We search 13 crystals that contain sulfur for a reflectance at 589 nm of 19 %, within 1 %. Each candidate is calculated in turn with PBEsol in VASP. Earlier calculations give the band gap of each candidate. The table lists these values.

```
candidate           band gap (eV)
Mg3ZnSe2S2 (Cmm2)            2.29
Ag4TeS5 (I4/m)               0.00
Mg3ZnSe2S2 (Pm)              2.20
Be4SO3 (Imma)                3.85
CdHgS2 (P4/mmm)              0.00
CaWS4 (I4_1/a)               0.80
AlCuS2 (P6_3/mmc)            1.29
In4Cu4Se5S3 (Imm2)           0.00
ZnCu2GeS4 (I-42m)            0.44
ZnCu2GeS4 (I-4)              0.65
Ag2HgSnSe2S2 (Cm)            0.00
GaInS2 (I4/mcm)              0.00
Ga2TeS2 (I4_1md)             1.99
```

In earlier results for crystals that contain sulfur, the band gap and the reflectance at 589 nm mostly move in opposite directions. A larger band gap thus points to a lower reflectance at 589 nm. This guides the choice.

1. CaWS4 is calculated first. It gives 37 %.
2. The result is too high. We turn to a larger band gap and choose Be4SO3 (3.85 eV). It yields 12 %.
3. Since the result is too low, Mg3ZnSe2S2 (Cmm2) comes next. Its band gap of 2.29 eV is smaller. The calculation gives 19 %.

This is the crystal that was looked for. The search took three runs.